The question addressed is at which biaxial strain in the (001) plane the effective electron mass of NbVO5 (Cm) reaches 1.664 mₑ, within 0.020 mₑ. This is answered by PBEsol calculations in VASP. The runs are limited to -3.6, -2.4, -1.2 and 0 %, and no other settings can be calculated.

A first run was made at 0 %, giving 1.218 mₑ.

The first run used an extreme setting and gave too low a value. The search can therefore proceed in one direction only, and -1.2 % is selected next. The result is 1.335 mₑ.

According to a straight line through the last two points, the target lies at about -4.6 %. A run at the nearest setting, -3.6 %, yielded 1.672 mₑ.

As the target is reached within the tolerance, the search is stopped. Three runs were made in all.